Searching crystals that contain phosphorus for a target refractive index

Search over 12 crystals that contain phosphorus. Target refractive index: 3.50 within 0.08. Each candidate is a separate PBE calculation in VASP 6.6.1.

Earlier calculations give the band gap for every candidate. These values are listed here.

```
candidate      structure  band gap (eV)
MgSiP2             I-42d          1.372
Al3InAs2P2          Pmm2          1.188
NaPSeS               R3m          0.636
Na3PS4           P-42_1c          2.279
Al4As3P             Pmm2          1.341
AlPO4                I-4          5.654
BaSnP2O8            C2/m          3.670
HfZnP2               R3m          0.526
KLi2PS4            I-42m          2.463
Mg2PCl              P3m1          1.777
ZrCoP       half-Heusler          1.283
Al2InP3             P3m1          1.347
```

Guide for this search: among crystals that contain phosphorus, those with a larger band gap mostly have a lower refractive index. This comes from earlier results.

Starting candidate: Al2InP3, with 2.99. Too low. So the next pick has a smaller band gap. HfZnP2, with 0.526 eV, gives 3.45. This is the crystal that was looked for. The search ends here.